### Target volume per atom in crystals that contain lithium: a candidate search

The question is which of 9 crystals that contain lithium has a volume per atom of 28.55 Å³, within 0.70 Å³. The volume per atom is calculated for one candidate at a time with SCAN in VASP.

The mean atomic mass is already known for every candidate and is listed below.

| candidate | structure | mean atomic mass (u) |
|---|---|---|
| NaLiO | P6_3/mmc | 15.3 |
| LiNb | CsCl type | 49.9 |
| Li2AlRhO4 | P-3m1 | 26.0 |
| LiRhO2 | R-3m | 35.5 |
| CaLiMg2 | P4/mmm | 23.9 |
| LiI | rock salt | 66.9 |
| LiLaO2 | R-3m | 44.5 |
| LiI | wurtzite | 66.9 |
| CsLi2Sb | Heusler | 67.1 |

The choice was guided by a trend seen in earlier results for crystals that contain lithium: a higher mean atomic mass mostly comes with a larger volume per atom. CaLiMg2 was calculated first and gives 25.71 Å³. This is too low, so a crystal with a higher mean atomic mass is taken next: Li2AlRhO4, with a mean atomic mass of 26.0 u. It gives 10.65 Å³. With Li2AlRhO4, the value moved away from the target, which the rule of thumb did not predict. Mean atomic mass therefore does not account for everything, and more candidates are tried. As the result is below the target, LiI (rock salt) was chosen next for its higher mean atomic mass (66.9 u). This gives 27.06 Å³. Too low a value is obtained, so the search moves to a higher mean atomic mass. CsLi2Sb, at 67.1 u, gives 28.31 Å³. This crystal meets the tolerance and is the one that was looked for.